This search runs through 12 crystals that contain nitrogen, one calculation at a time, until one has a mean nearest-neighbour distance of 2.126 Å, within 0.030 Å. All calculations use PET-OMAD-S+D3(BJ) in UPET 0.3.1. We already know the mean atomic mass of all candidates. The table lists it.

\begin{tabular}{lrr}
\hline
candidate & structure & mean atomic mass (u) \\
\hline
Al2InN3 & Cmc2\_1 & 35.13 \\
MgZn2Si3N6 & Cm & 26.95 \\
Ga3InN4 & Cm & 47.50 \\
H3C4N & P-1 & 8.13 \\
GaIn2N3 & P-3m1 & 56.90 \\
AlIn3N4 & Pmm2 & 53.43 \\
Al5BN6 & P31m & 19.15 \\
InB5N6 & P-62m & 21.08 \\
HfNCl & R-3m & 75.98 \\
GaIn2AsN2 & Imm2 & 67.05 \\
ScAl3Ga4N8 & Pm & 32.30 \\
ZnSiN2 & R3m & 30.37 \\
\hline
\end{tabular}

Previous results for crystals that contain nitrogen point to a pattern. Those with a higher mean atomic mass tend to have a larger mean nearest-neighbour distance, and this pattern steers the search. For Al5BN6, tried first, the mean nearest-neighbour distance is 1.753 Å. The last result lies below the target, which calls for a higher mean atomic mass. The candidate Ga3InN4, at 47.50 u, yields 1.958 Å. Joining the last two results with a straight line points to a mean atomic mass near 70.73 u. The closest remaining candidate is GaIn2AsN2, at 67.05 u, which yields 2.093 Å. A linear estimate from the two latest results suggests a mean atomic mass of roughly 71.83 u. Among those not yet tried, HfNCl is nearest, with 75.98 u. Its result is 2.292 Å. So the search ends without finding the crystal it was looking for. Taken together, the earlier results and the search rule narrow the mean atomic mass down to between 67.05 u and 75.98 u, a window that none of the remaining candidates enters. The nearest approach to the target of 2.126 Å was made by GaIn2AsN2, with 2.093 Å.